It was to be determined at which biaxial strain in its plane the mean nearest-neighbour distance of WSeS (single layer) comes to 2.41 Å within 0.01 Å. Calculations were performed with LAMMPS at the Stillinger-Weber level. Runs are available at -2, -1, 0, +1 and +2 % only.

The search was started at -1 %. The result was 2.43 Å. So far the result is too high. It is known that stretching a crystal usually moves its atoms apart. Accordingly, -2 % is chosen as the next setting, and 2.41 Å is obtained. The target of 2.41 Å is thus met within the tolerance, and the search is ended after two runs.